For BaCaTi2O6 (Fm-3m), we search for the biaxial strain in the (111) plane that brings the volume per atom to 12.067 Å³, allowing a deviation of 0.030 Å³. All runs use r2SCAN in the unnamed plane-wave code. Only the following settings are available for runs: -1.5, -0.75, 0, +0.75 and +1.5 %.

A first calculation at 0 % yields 12.123 Å³. Here stretching a crystal usually gives it more volume. With the value so far too high, that places the next run at −1.5 %, and the result there is 11.873 Å³. The target is enclosed by the runs at −1.5 % and 0 %, and the setting −0.75 % lies between them. There we find 11.997 Å³. No setting meets the target of 12.067 Å³. Its value lies between the results for the neighbouring settings −0.75 % and 0 %, but both miss the tolerance. The nearer one is 0 %, which gives 12.123 Å³. Interpolating linearly between them, the target would be reached at about −0.33 %.